Calculations with PBE in Quantum ESPRESSO 7.5 are used to find which of 10 crystals of space group Imm2 has a minimum direct gap of 0.4 eV, within 0.1 eV. They are made for one candidate at a time. The following table gives, for each candidate, the volume per atom obtained in earlier calculations.

```
candidate	volume per atom (Å³)
Si5Ge	20.901
KLi2AuO2	15.936
Ga3SbP2	23.601
Cd4HgTe5	36.535
AlGa3InN5	12.325
Al5SbAs3P	24.189
MgHfAl2O6	9.816
AlGa3InP5	21.944
YAlInN3	12.201
AlGa3InAs5	24.810
```

The choice is guided by what earlier results show for crystals of space group Imm2: a larger volume per atom usually comes with a smaller minimum direct gap. First we calculate Cd4HgTe5, which gives 0.2 eV. Since the value is too low, the next candidate is AlGa3InAs5, with a smaller volume per atom of 24.810 Å³. Its result is 0.2 eV. This is too low, so the next candidate should have a smaller volume per atom: Ga3SbP2, with a volume per atom of 23.601 Å³. It gives 0.4 eV. This crystal is therefore the one we were looking for.